## Selection by electron affinity among films with (10-10) faces

HSE06 calculations in VASP 6.6.1, one candidate at a time, seek an electron affinity of 2.827 eV (within 0.060 eV) among 12 films with (10-10) faces. The structures used here are those relaxed with PBE.

The band gap of each candidate is known from earlier calculations:

| candidate | crystal structure | film | band gap (eV) |
|---|---|---|---|
| LaCl3(10-10) | P6_3/m | 13.2 Å | 5.739 |
| Si(10-10) | R-3 | 6.1 Å, H-capped | 2.184 |
| CdS(10-10) | P6_3mc | 3.6 Å | 2.883 |
| Sc2GaN3(10-10) | P-3m1 | 10.9 Å | 1.961 |
| SiC(10-10) | P6_3mc | 10.7 Å, H-capped | 3.563 |
| Pb4SeS3(10-10) | R-3m | 6.2 Å | 0.821 |
| HgS(10-10) | P6_3mc | 11.0 Å | 1.174 |
| HfSiO4(10-10) | P6_3mc | 5.1 Å | 6.068 |
| LaCuO2(10-10) | R-3m | 6.7 Å | 1.310 |
| Sc2InN3(10-10) | P-3m1 | 11.3 Å | 0.853 |
| Mg2TeS(10-10) | – | 7 Å, S at the surface | 2.203 |
| MgZnSe2(10-10) | P6_3mc | 3.6 Å | 3.526 |

Among films with (10-10) faces, those with a larger band gap have mostly had a smaller electron affinity in earlier results, and the choice of candidates follows this.

For HgS(10-10), the first candidate, the electron affinity is 4.892 eV. Too high. Next is HfSiO4(10-10), whose band gap is larger at 6.068 eV, giving 2.705 eV. A straight line through the last two points calls for a band gap of about 5.795 eV. LaCl3(10-10), whose band gap is 5.739 eV, comes nearest and gives 2.845 eV. The result is within the tolerance, and this crystal is the one sought.